Matching a target lattice parameter a of TaNbVN3 (P-6) through adjustment of the share of N replaced by S

The question considered here is which share of N replaced by S brings the lattice parameter a of TaNbVN3 (P-6) to 5.137 Å, to within 0.006 Å. It is answered by calculations in UPET with PET-OMat-S. Runs were possible at 0, 5.56, 11.11 and 16.67 % only, and the discussion below is confined to these settings.

The first calculation, at 5.56 %, gives 5.179 Å.

Because the value is too high and one run does not show which way to move, a second setting, 0 %, is tried. The result there is 5.141 Å.

This is sufficiently close to the target value of 5.137 Å, and the search ends here.